### Share of O replaced by Se required for a target median optical transition energy in MgO (rock salt)

The share of O replaced by Se at which the median optical transition energy of MgO (rock salt) reaches 5.455 eV, within 0.200 eV, is sought by calculations with PBEsol in VASP. The available settings are limited to 0, 25, 75 and 100 %.

A value of 5.922 eV results from the initial run at 75 %. The value lies above the target. To establish the direction, a further run is made at 0 %, which gives 11.084 eV. The direction of the last step was incorrect. A run on the opposite side, at 100 %, gives 5.418 eV. The tolerance is met, and the search is concluded after three runs.